## Finding a crystal with a set mean nearest-neighbour distance among crystals of the NiAs type

To find which of 12 crystals of the NiAs type reaches a mean nearest-neighbour distance of 2.30 Å within 0.03 Å, we ran PW91 calculations in SIESTA, one candidate at a time.

The mean atomic mass was already known for every candidate and is listed below.

```
candidate,mean atomic mass (u)
SiC,20.05
AlRh,64.95
CoAs,66.93
NiAs,66.81
VN,32.47
ZrTe,109.41
PtSn,156.90
HfSi,103.29
ZrS,61.64
NbP,61.94
ZrN,52.62
LiAg,57.41
```

Earlier results had shown that, for crystals of the NiAs type, the mean atomic mass and mean nearest-neighbour distance mostly rise together, a higher mean atomic mass going with a larger mean nearest-neighbour distance. This informed the choice.

A first calculation for LiAg gave 2.79 Å. This was too high, so a crystal with a lower mean atomic mass came next: SiC, whose mean atomic mass is 20.05 u. It gave 2.05 Å. Following a straight line through the last two points, we aimed for a mean atomic mass of about 32.67 u. The nearest remaining crystal, VN at 32.47 u, gave 2.06 Å. Since the result was too low, we chose ZrN, with a higher mean atomic mass (52.62 u). Its result was 2.31 Å. The target was met by ZrN at 2.31 Å.